The aim here is to find the biaxial strain in the (0001) plane at which GaBP2 (P3m1) has a minimum direct gap of 0.93 eV, to within 0.01 eV, using PBE in FLEUR MaX-R8.1. The geometries were taken from an earlier relaxation carried out with PBEsol. The choice is restricted to the settings 0, +1, +2 and +3 %, since runs are possible at these values only.

We start at 0 %, which gives 1.03 eV. Next came +2 %, which gave 0.84 eV. It was chosen because the first run, made at the outermost setting, had produced a value that was too high, leaving only the settings on one side. A linear estimate from the last two results puts the target near +1.1 %. We therefore run at +1 %, the closest available setting, and obtain 0.94 eV. This meets the tolerance, and the search ends here, having taken three runs in total.